Among 11 crystals that contain aluminium, we calculate the minimum direct gap of one candidate at a time with WC in SIESTA, looking for one within 0.10 eV of 1.00 eV.

We can start from earlier results, which give the following values of mean nearest-neighbour distance for the candidates.

| candidate | mean nearest-neighbour distance (Å) |
|---|---|
| ScAlIn2O6 (C2/m) | 1.97 |
| AlGa2Sb3 (I-4m2) | 2.67 |
| Al3InSb4 (P-43m) | 2.70 |
| ScAlCu2O4 (P-3m1) | 1.89 |
| Y2ScAlO6 (R3) | 2.02 |
| Lu2ScAlO6 (C2/m) | 1.98 |
| Al4Sb3P (P-43m) | 2.53 |
| ScAl3N4 (Pm-3m) | 2.10 |
| LaAl2BiO6 (R32) | 2.02 |
| AlGa7As5P3 (Cm) | 2.41 |
| AlBiO3 (R3c) | 2.00 |

The choice is guided by a pattern seen earlier in crystals that contain aluminium. Those whose mean nearest-neighbour distance is larger mostly have a smaller minimum direct gap.

1. Our first calculation, for Lu2ScAlO6, gives 3.80 eV.
2. That is too high, so the next pick has a larger mean nearest-neighbour distance: AlGa2Sb3, at 2.67 Å. It gives 0.35 eV.
3. Drawing a straight line through the last two points suggests a mean nearest-neighbour distance of roughly 2.54 Å. The nearest remaining candidate is Al4Sb3P (2.53 Å), which gives 0.91 eV.

With 0.91 eV, Al4Sb3P is within range of 1.00 eV, and the search ends after three runs.